We search 11 crystals of three elements for one with a mean nearest-neighbour distance of 2.86 Å, within 0.03 Å. One candidate at a time is calculated with MACE-MPA-0 in MACE. The mean atomic mass is known for all candidates and is given below.

| candidate | structure | mean atomic mass (u) |
|---|---|---|
| TbGaAs | P-6m2 | 101.19 |
| NaTaO3 | P4/mbm | 50.39 |
| GaCo3Ge2 | P6/mmm | 65.30 |
| Nb4Cu3Ir | P4/mmm | 94.31 |
| MgCd2O3 | P-3m1 | 49.52 |
| Zr3HfS8 | P-43m | 59.05 |
| CoNi2B3 | Amm2 | 34.79 |
| Ge4Se3S | Pm-3m | 69.94 |
| TiPt7Si8 | Pm | 102.38 |
| Al3Ga2As5 | I-4m2 | 59.50 |
| Hg2SbBr | P3m1 | 150.71 |

For crystals of three elements, earlier results give a useful rule: when the mean atomic mass is higher, the mean nearest-neighbour distance is mostly larger too. The choice below follows this rule.

Candidate 1 is CoNi2B3, with a calculated mean nearest-neighbour distance of 1.94 Å.

This is too low, so the next candidate should have a higher mean atomic mass. We take Hg2SbBr, whose mean atomic mass is 150.71 u. It gives 2.90 Å.

Too high. Following the rule of thumb, we pick TiPt7Si8, with a lower mean atomic mass of 102.38 u. The result is 2.44 Å.

The search ends here without a match. From the results so far and the rule that guided the search, the wanted crystal should have a mean atomic mass between 102.38 u and 150.71 u. None of the untried candidates falls in that range. The closest result was that of Hg2SbBr, at 2.90 Å.